Finding the thickness of a film with (001) faces that gives YN (rock salt) a chosen band gap

This part searches for a value of the thickness of a film with (001) faces that brings the band gap of YN (rock salt) to 0.63 eV. Results within 0.01 eV count as a match. The method is r2SCAN, and the program is VASP. Results can be computed for 7.3, 9.7, 12.1 and 14.6 Å, but not for any other setting.

The first run, at 7.3 Å, gives 0.77 eV. A value above the target at the end of the range leaves only one direction open. The run with 12.1 Å comes next and gives 0.63 eV. The target of 0.63 eV is met within the tolerance. The search took two runs.